Using PBEsol in VASP 6.6.1, we vary the biaxial strain in the (11-20) plane for InCuO2 (R-3m) until its strain normal to the plane comes to −0.685 %, within 0.200 %. We can run the calculations at -1.6, -0.8, +0.8 and +1.6 %, and at no other settings.

The search begins with a run at −1.6 %, which gives 1.768 %. Because a crystal that is stretched in a plane usually gets thinner across it, a value that is too high calls for +0.8 % next. This run gives −0.809 %. This is within the tolerance, so the search ends here.